**Searching crystals that contain boron for a target volume per atom**

We have 12 crystals that contain boron and want one whose volume per atom is 9.24 Å³, give or take 0.50 Å³. We calculate the volume per atom for one candidate after another with PBEsol in GPAW. We start with what we have, the mean atomic mass of every candidate:

| candidate | structure | mean atomic mass (u) |
|---|---|---|
| BaSiBH | P3m1 | 44.31 |
| CoPdB | Ima2 | 58.72 |
| AlBAsN | R3m | 31.68 |
| B2SbN | P-4m2 | 39.35 |
| NaAuB2Te4 | I422 | 94.00 |
| MgCdB4H16 | Cmm2 | 8.91 |
| In3BN4 | P3m1 | 51.41 |
| Al2BSbAs2 | I-4m2 | 56.06 |
| Y2Re4Si2BC | C2/m | 100.16 |
| MnWB4 | P2_1/m | 47.00 |
| LaPt3B | P6/mmm | 146.99 |
| AgGeB | P6_3/mmc | 63.77 |

We lean on a trend from earlier results. In crystals that contain boron, the ones with a higher mean atomic mass mostly show a larger volume per atom, and that tells us where to look. We start with AgGeB, and its volume per atom comes out at 14.81 Å³. That lands too high. We choose MgCdB4H16, which has a lower mean atomic mass of 8.91 u, and get 8.66 Å³. Too low. We move to a higher mean atomic mass and take AlBAsN, whose mean atomic mass is 31.68 u. It gives 12.41 Å³. So here is where the search ends. The results so far and the rule we follow put the mean atomic mass we want between 8.91 u and 31.68 u, but none of the untried candidates falls in that window. The closest we get is MgCdB4H16's, at 8.66 Å³.